The minimum direct gap of GaInS2 (P-6m2) should come to 0.81 eV, within 0.02 eV. The question is which strain along [0001] under uniaxial stress achieves this. Runs with PBE+D3(BJ) in VASP are used to find out. The search is limited to -3.6, -2.4, -1.2 and 0 %. Runs cannot be made at any other setting.

The first run is at 0 %. It gives 1.02 eV.

No setting lies past the one used first. That first value was too high. The search can therefore move in one direction only. It moves to -2.4 %, which gives 0.85 eV.

The change helped but was not enough. A run further on, at -3.6 %, gives 0.76 eV.

The search ends without a match. The results for -3.6 % and -2.4 % bracket 0.81 eV. No setting lies between them. Neither is close enough. The best is -2.4 %, which gives 0.85 eV. A line through both results crosses the target near -2.9 %.

The table lists all runs described above. They appear in the order they were made.

```
strain (%)  minimum direct gap (eV)
0                              1.02
-2.4                           0.85
-3.6                           0.76
```